At which pressure does the volume per atom of Al4GeC2 (R3m) reach 13.3 Å³, within 0.1 Å³? This is answered by calculations with LDA in CP2K. Calculations are available only at the following settings: 0, 4, 8, 12 and 16 GPa.

We begin at 0 GPa, which yields 13.9 Å³.

The present result is too high, and pressure lowers the volume per atom. This points to 4 GPa as the next setting. There the value comes out at 13.3 Å³.

The result lies close enough to the target of 13.3 Å³, and the search stops after two runs.